Finding the strain along [110] under uniaxial stress at which CdTe (zinc blende) reaches a target band gap

The question is at which strain along [110] under uniaxial stress the band gap of CdTe (zinc blende) reaches 1.48 eV, within 0.01 eV. We answer it with HSE06 calculations in VASP. Structure relaxation was done first, with PBEsol, and the values here build on those structures. The settings we can actually compute are 0, +0.8, +1.6 and +2.4 %, and no others.

The first run, at 0 %, gives 1.57 eV. The first run used an end of the available range and gave a value above the target. Only settings on one side remain, so +0.8 % is run next. It gives 1.54 eV. A straight line through the last two runs reaches the target at about +2.40 %. The nearest available setting is +2.4 %, and it gives 1.48 eV. That lands within the tolerance around the target 1.48 eV, and we stop.